From a set of 15 films that contain nitrogen, a crystal with an ionisation energy of 4.197 eV, allowing a deviation of 0.100 eV, is to be found. Each candidate is calculated individually in VASP at the HSE06 level. The geometries are those obtained from an earlier relaxation with PBEsol.

The band gap of each candidate, known from earlier calculations, is listed below.

| candidate | crystal structure | film | band gap (eV) |
|---|---|---|---|
| TiSiN2O(010) | Cc | 5.8 Å | 3.14 |
| Si3N4(0001) | P6_3/m | 7.3 Å | 3.21 |
| ScAlN2(11-20) | P3m1 | 8.3 Å | 3.13 |
| Al5Ga2N7(110) | – | 11 Å, Ga at the surface | 3.70 |
| YSc2AlN4(010) | Cm | 7.9 Å | 1.32 |
| YAlN2(11-20) | R-3m | 8.0 Å | 1.90 |
| Ge15As2N18(0001) | – | 8 Å, As at the surface | 2.05 |
| Ca2ZnN2(110) | I4/mmm | 10.0 Å | 1.87 |
| InN(110) | zinc blende | 10.6 Å | 1.11 |
| Sc3In2N5(001) | – | 11 Å, In at the surface | 1.10 |
| Sc5AlN6(10-10) | P31m | 5.4 Å | 1.78 |
| SiGeN2O(001) | P2_1 | 19.2 Å | 4.28 |
| Al2In2PN3(010) | Cm | 5.3 Å | 1.86 |
| Sc2InN3(001) | – | 10 Å, Sc at the surface | 1.63 |
| MgGeN2(11-20) | P3m1 | 11.2 Å | 1.86 |

In earlier results for films that contain nitrogen, the ionisation energy is mostly higher when the band gap is larger. The selection of candidates is based on this.

For TiSiN2O(010), the first candidate, the calculated ionisation energy is 6.069 eV. The last result exceeds the target. A candidate with a smaller band gap is therefore calculated: Sc2InN3(001) (1.63 eV), which yields 4.193 eV. With this result inside the tolerance, the crystal is identified as the one sought, after two runs.